Selection of a candidate from crystals of space group R-3m on the basis of maximum zone-centre phonon frequency without LO shift

We sought, among 10 crystals of space group R-3m, a crystal with a maximum zone-centre phonon frequency without LO shift of 265.18 cm⁻¹, within 2.00 cm⁻¹. The maximum zone-centre phonon frequency without LO shift was calculated for one candidate at a time with EAM in LAMMPS. Each candidate's mean nearest-neighbour distance is already known from earlier calculations, and the values are tabulated as follows.

```
candidate,mean nearest-neighbour distance (Å)
FeCoPt2,2.6117
Co2Ni2Pt,2.5042
AlCu2Ag,2.6077
FeNi2Pt2,2.5418
Ta3Mo2,2.7603
AlCu2Pt,2.5321
CoCu2Ag,2.5614
Fe5Cu3,2.5593
Ti2Al3,2.8873
TiMo3,2.7461
```

For crystals of space group R-3m, earlier calculations indicate that the maximum zone-centre phonon frequency without LO shift is mostly lower where the mean nearest-neighbour distance is larger. This relation informed the order in which candidates were examined. The calculation for FeNi2Pt2, the first candidate, gives 284.02 cm⁻¹. Since the result is too high, a candidate with a larger mean nearest-neighbour distance was selected, namely AlCu2Ag (2.6077 Å), which gives 265.98 cm⁻¹. This crystal is therefore the one sought, and the search ends here.